Calculations with PBEsol (VASP) are used to find the share of Mo replaced by W that brings the lattice parameter c of TaMoN2 (P-6) to 5.7480 Å, within 0.0020 Å. Calculations are available only at the following settings: 0, 33.3, 66.7 and 100 %.

An initial run at 0 % gives 5.7342 Å. An extreme setting was tried first. Its result was too low, which leaves only the settings on one side of it. Of these, 66.7 % is run next and gives 5.7563 Å. The linear estimate is 42 %. The nearest setting, 33.3 %, is calculated next and gives 5.7472 Å. As this is within tolerance of the target value, no further runs are needed.